Finding the shear strain between [100] and [010] at which Ta2Mo2Se3S5 (Pm) has a given mean nearest-neighbour distance

The task is to find the shear strain between [100] and [010] at which Ta2Mo2Se3S5 (Pm) has a mean nearest-neighbour distance of 2.447 Å. A deviation of 0.001 Å is allowed. Each run is a calculation with PBE+D3(BJ), done in GPAW. The runs can be done at 0, +1.5, +3 and +4.5 %. No other settings are possible.

We start at 0 %. The result is 2.453 Å.

Step 2. The value from the first run is too high. That run used an end setting, so all remaining settings lie on one side of it. We take +3 % next. The result is 2.447 Å.

That is within the tolerance, and no further run is needed.